A target density among crystals of three elements

To find which of 10 crystals of three elements has a density of 5.08 g/cm³ within 0.07 g/cm³, we run PBE+D3 calculations in SIESTA 5.4.2, one candidate at a time. We already know the mean atomic mass of each candidate, collected in the table below.

| candidate | mean atomic mass (u) |
|---|---|
| AlGa5P6 (Cm) | 46.8 |
| MgHgS2 (R3m) | 72.3 |
| SiGe5Sn2 (Ama2) | 78.6 |
| Ga3AlAs4 (P3m1) | 67.0 |
| AlGa5Sb6 (Cm) | 92.2 |
| Ga3InSb4 (Pmm2) | 101.4 |
| AlGa5As6 (Cm) | 68.8 |
| MgZnSe2 (R3m) | 61.9 |
| Mg3Al2O6 (R3m) | 20.3 |
| GaInN2 (P-4m2) | 53.1 |

Looking at earlier results for crystals of three elements, a higher mean atomic mass usually comes with a higher density. The search makes use of this.

Starting with Mg3Al2O6, the calculation gives 3.13 g/cm³. With the result below the target, we try AlGa5As6, whose mean atomic mass of 68.8 u is higher. Its result is 4.82 g/cm³. A straight line through the last two results puts the target at a mean atomic mass of about 76.3 u. Of the remaining candidates, SiGe5Sn2 (78.6 u) comes closest, and it gives 4.90 g/cm³. From a linear estimate based on the last two results, the target lies at a mean atomic mass of about 100.6 u. Among those left, Ga3InSb4 is nearest (101.4 u) and gives 5.40 g/cm³. The last two results, joined by a straight line, suggest a mean atomic mass of about 86.8 u. The closest remaining match is AlGa5Sb6, with 92.2 u, giving 5.12 g/cm³. It therefore matches the target of 5.08 g/cm³, and the search is complete.